### Searching crystals of space group P3m1 for a chosen elastic constant C44

Which of 12 crystals of space group P3m1 has an elastic constant C44 of 20 GPa, within 3 GPa? We calculated the elastic constant C44 one candidate at a time with PBE in the unnamed plane-wave code.

Earlier calculations give the mean nearest-neighbour distance of each candidate, listed below.

```
candidate,mean nearest-neighbour distance (Å)
MgZn2O3,1.9958
Mg3HgSeS3,2.5005
Al2PN,2.0374
ZnHgO2,2.0423
Ca2CdHgS4,2.6160
HfVWC3,2.1711
Si2Sn,2.4900
AlBPN,1.7769
HfSiC2,1.9925
AlInAsP,2.5000
Al2SbP,2.4702
LiYTeSe,2.9024
```

Among crystals of space group P3m1, a larger mean nearest-neighbour distance has mostly gone with a lower elastic constant C44 in earlier results, and this guides which candidate to try.

We started with ZnHgO2, which gives 14 GPa.

The result is under the target, so the next choice was HfSiC2, with its smaller mean nearest-neighbour distance of 1.9925 Å. It gives 15 GPa.

This is too low, so we turned to a crystal with a smaller mean nearest-neighbour distance: AlBPN, whose mean nearest-neighbour distance is 1.7769 Å, gives 80 GPa.

Taken together, the results so far and the rule guiding the search place the wanted crystal at a mean nearest-neighbour distance between 1.7769 Å and 1.9925 Å, but none of the remaining untried candidates falls in that range. The closest result was that of HfSiC2, at 15 GPa, so the search ends here after three runs without a match.